# Selecting among crystals of space group Cc that contain sulfur a crystal with a chosen lattice parameter c

Here we search 9 crystals of space group Cc that contain sulfur for one with a lattice parameter c of 6.6110 Å, accepting a deviation of 0.0100 Å. The calculations, made one candidate at a time, use LDA in VASP.

For every candidate the mean atomic mass is already known, as listed in the following table.

```
candidate  mean atomic mass (u)
Cu2SnS3                    57.0
Au2GeS3                    93.8
Li2SO3                     15.7
Ag2GeS3                    64.1
MgZn2S3                    41.9
Ga2S3                      47.1
Cu2GeS3                    49.3
Li2GeS3                    30.4
Zn3SeS2                    56.5
```

It helps to know a trend seen in earlier results for crystals of space group Cc that contain sulfur: a higher mean atomic mass usually comes with a larger lattice parameter c. We rely on this trend when picking candidates.

For the first run we choose Cu2GeS3, and obtain 6.3622 Å. The result lies below the target. We therefore turn to Cu2SnS3, which has a higher mean atomic mass of 57.0 u, and obtain 6.5584 Å. This is too low, so we next choose a crystal with a higher mean atomic mass: Ag2GeS3, whose mean atomic mass is 64.1 u. It gives 6.6047 Å. Its value matches the target of 6.6110 Å within the tolerance, so this crystal is the one we sought.